# Search over share of Se replaced by S for a chosen lattice parameter c of AlAgSe2 (I-42d)

Goal: find the share of Se replaced by S that brings the lattice parameter c of AlAgSe2 (I-42d) to 10.64 Å, give or take 0.03 Å. Method: rMS-RPBEl, code: VASP 6.6.1. Only 0, 25, 50, 75 and 100 % are available as settings for a run.

A first calculation at 0 % yields 11.10 Å. With the first run at an end of the range and its value too high, there is just one side left to search. Next in line is 50 %, giving 10.77 Å. A linear estimate from the last two runs points to about 70 %. We run at the closest available setting, 75 %, and get 10.62 Å. That meets the target of 10.64 Å within the tolerance, so no further runs are needed.